**Finding a wanted maximum zone-centre phonon frequency without LO shift among crystals of four elements**

The task is to find, among 11 crystals of four elements, one with a maximum zone-centre phonon frequency without LO shift of 828.5 cm⁻¹, to within 20.0 cm⁻¹. Each candidate needs its own r2SCAN+D3(BJ)-ATM calculation in the unnamed code.

The table below lists the mean nearest-neighbour distance of each candidate, taken from earlier calculations.

| candidate | structure | mean nearest-neighbour distance (Å) |
|---|---|---|
| AlGaCu2O4 | R-3m | 1.874 |
| YV2GaO8 | I-4 | 1.797 |
| KNaNb2O6 | R3m | 2.040 |
| LaScAl2O6 | P4/mmm | 1.979 |
| SrHgPI | Pmm2 | 2.821 |
| SiGeSn2O8 | I-4m2 | 1.749 |
| Ba2AlSbO6 | P4/mmm | 2.124 |
| Al3CuP2Se2 | P-4m2 | 2.375 |
| LaSc2BiO6 | R3 | 2.127 |
| Sr2HfSnO6 | Fm-3m | 2.204 |
| RbKNb2O6 | R3m | 2.067 |

Among crystals of four elements, those with a larger mean nearest-neighbour distance mostly have a lower maximum zone-centre phonon frequency without LO shift in earlier results, and this guides our choice.

1. You start with SiGeSn2O8, which gives 976.1 cm⁻¹.
2. Too high, so you choose LaScAl2O6, whose mean nearest-neighbour distance is larger at 1.979 Å. The calculation gives 909.1 cm⁻¹.
3. Joining the last two results by a straight line, you expect the target at a mean nearest-neighbour distance of about 2.256 Å. You pick Sr2HfSnO6, at 2.204 Å, and get 859.8 cm⁻¹.
4. A linear estimate from the last two results points to a mean nearest-neighbour distance near 2.347 Å. The closest remaining candidate is Al3CuP2Se2 (2.375 Å), which yields 458.9 cm⁻¹.

The search ends here without a match. The results so far and the rule that guides the search place the mean nearest-neighbour distance of the wanted crystal between 2.204 Å and 2.375 Å, but none of the untried candidates lies in that range. The closest result is that of Sr2HfSnO6, at 859.8 cm⁻¹.